Using PET-OMAD-S in UPET, we calculate the shear modulus of 12 crystals that contain scandium one by one until we find a shear modulus of 65.11 GPa within 5.00 GPa.

The table below lists the mean nearest-neighbour distance for each candidate, taken from earlier calculations.

| candidate | mean nearest-neighbour distance (Å) |
|---|---|
| ScAl2InN4 (P2/m) | 2.1068 |
| Sc3SnB (Pm-3m) | 2.4913 |
| ScInAg2 (Heusler) | 2.8908 |
| Sc2Sb2Te5Se (Cm) | 2.8434 |
| Sc5AlN6 (C2/m) | 2.1752 |
| ScCo2Si2 (I4/mmm) | 2.3517 |
| ScVSiGe (P2_1) | 2.4904 |
| Sc5AlN6 (Cm) | 2.0704 |
| Y2ScInN4 (R3m) | 2.3352 |
| Lu2Sc3N5 (Immm) | 2.2479 |
| MgSc2AlAg4 (P4/nmm) | 2.8264 |
| Sc2Al3InN6 (Cm) | 2.0928 |

For crystals that contain scandium, earlier results suggest a simple rule: a larger mean nearest-neighbour distance usually means a lower shear modulus. We let this rule steer the search. The first calculation, for ScCo2Si2, gives 94.52 GPa. The value exceeds the target. Next is ScVSiGe, with a larger mean nearest-neighbour distance, namely 2.4904 Å. The calculation gives 73.14 GPa. Drawing a straight line through the last two results, we expect the target at a mean nearest-neighbour distance of roughly 2.5425 Å. We take Sc3SnB (2.4913 Å) and obtain 68.47 GPa. This crystal matches the target of 65.11 GPa, and the search ends after three runs.